Objective: identify which of 10 crystals that contain phosphorus has a transverse speed of sound of 2.170 km/s, within 0.060 km/s. The transverse speed of sound is calculated with PET-OMAD-S in UPET 0.3.1, one candidate at a time.

Volume per atom for each candidate, from earlier calculations:

```
candidate           volume per atom (Å³)
LaScP (I4/mmm)                      22.5
Zn4SiSn3P8 (C2)                     21.4
Ga5SbAsP3 (R3m)                     22.1
AlBSbP (P3m1)                       19.2
Ga2CuPS2 (I-4m2)                    18.9
Na2Mg3P2S (P4/mmm)                  18.8
Li3PSe2S2 (P-42m)                   20.7
In4As3P (Pm)                        27.5
TaNb3P4 (C2)                        15.5
Ga2In2Sb3P (R3m)                    29.1
```

Earlier results for crystals that contain phosphorus show that a larger volume per atom mostly goes with a lower transverse speed of sound. This guides the choice among crystals that contain phosphorus.

Candidate 1: Ga2In2Sb3P. Result: 1.965 km/s. The result is below the target, so the next candidate has a smaller volume per atom: In4As3P, at 27.5 Å³. It gives 2.179 km/s. This is the crystal sought, and the search ends.